We look for the biaxial strain in the (110) plane that brings the maximum zone-centre phonon frequency without LO shift of SiGe2 (I-4m2) to 379.4 cm⁻¹, allowing a deviation of 0.9 cm⁻¹. Each run uses rev-vdW-DF2 in CP2K. Only the settings -2, -1, 0, +1 and +2 % are available for the runs, so the answer has to be one of these.

A first run is made at +1 %, and it gives 384.6 cm⁻¹.

The first result exceeds the target. A second point is needed to see the direction, so we calculate at -1 % and get 394.0 cm⁻¹.

A linear estimate based on the last two runs gives about +2.1 %. Running at the nearest setting, +2 %, yields 379.6 cm⁻¹.

Since this value lies within the tolerance, no further run is needed.